For TiTaW (Imma), we look for the strain along [001] under uniaxial stress at which the volume per atom comes to 17.07 Å³, allowing a deviation of 0.01 Å³. Each run uses SevenNet-l3i5 in SevenNet. Calculations are available only at the following settings: -3.6, -2.4, -1.2 and 0 %.

The first run, at -3.6 %, gives 16.95 Å³. Recall that stretching a crystal usually gives it more volume. The value so far being too low, the next run takes -1.2 %, and the result is 17.05 Å³. Still short of the target, so we continue to 0 %, which gives 17.10 Å³. The settings -1.2 % and 0 % are neighbours, and the target of 17.07 Å³ lies between their results, yet neither result is close enough. The nearer one is -1.2 %, with 17.05 Å³. A straight line between the two results reaches the target at about -0.7 %.